There are 12 crystals that contain ruthenium to choose from. We look for one with a mean nearest-neighbour distance of 2.582 Å, within 0.009 Å. The mean nearest-neighbour distance is calculated with PET-OMAD-S in UPET 0.3.1, one candidate at a time. We already have the mean atomic mass of each candidate. The table shows these values.

```
candidate	structure	mean atomic mass (u)
ScTi3Ru4	Im-3m	74.10
Zr3Ru2WSi3	Amm2	82.66
CuRu	CsCl type	82.31
CoRuSi2	P4/mmm	54.04
RuRe	P-3m1	143.64
TiTaNbRu3	Amm2	104.16
TiRu6W	P4/mmm	104.77
Al4RuOs3	Im-3m	97.46
Al4Ru3Os	Im-3m	75.17
RuP4	P2_1/c	44.99
TiTaNbRu3	Pmm2	104.16
FeRu	WC type	78.46
```

Among crystals that contain ruthenium, a higher mean atomic mass mostly goes with a larger mean nearest-neighbour distance. This is known from earlier results. It guides the choice of candidates. We start with TiRu6W. The result is 2.687 Å. Too high. We move to a lower mean atomic mass and choose CuRu (82.31 u). The result is 2.527 Å. By a straight line through the last two results, we need a mean atomic mass of about 90.03 u. Zr3Ru2WSi3 has 82.66 u, the nearest value left. Its result is 2.566 Å. The result is below the target. The next candidate should have a higher mean atomic mass. We take Al4RuOs3, whose mean atomic mass is 97.46 u. It gives 2.588 Å. This crystal meets the tolerance. The search ends after four runs.